Among 13 crystals that contain antimony, I looked for one with a maximum zone-centre phonon frequency without LO shift of 212 cm⁻¹, within 20 cm⁻¹. I calculated the maximum zone-centre phonon frequency without LO shift with PBEsol in the unnamed plane-wave code, one candidate at a time. Here are the candidates with their mean atomic mass, which I had before the search.

```
candidate   structure  mean atomic mass (u)
RbGaSbH          P3m1                  69.5
GaIn4Sb2P3         Cm                  86.5
Ag2AuSb         P-3m1                 133.6
Sr3Zn4Sb4        Immm                  91.9
In4BiSb3        P-43m                 129.2
ScPb2SbO6        Amm2                  67.7
AlGa5SbN5        P3m1                  47.3
CuPdSnSb         P3m1                 102.6
InSbS2          P-6m2                  75.2
InAu4Sn2Sb     I4/mmm                 157.7
InSb2BrO4      P4/mmm                  62.8
AlGaInSb3        Imm2                  96.1
AuSnSb          P2_13                 145.8
```

I chose candidates using a trend from earlier results for crystals that contain antimony. Within this group, a higher mean atomic mass is mostly accompanied by a lower maximum zone-centre phonon frequency without LO shift.

I calculated ScPb2SbO6 first. The result was 713 cm⁻¹.

To bring the value down, I turned to a crystal with a higher mean atomic mass. That was CuPdSnSb, at 102.6 u, which gave 225 cm⁻¹.

That matches the target of 212 cm⁻¹ within the tolerance, which makes this crystal the one sought. The search took two runs.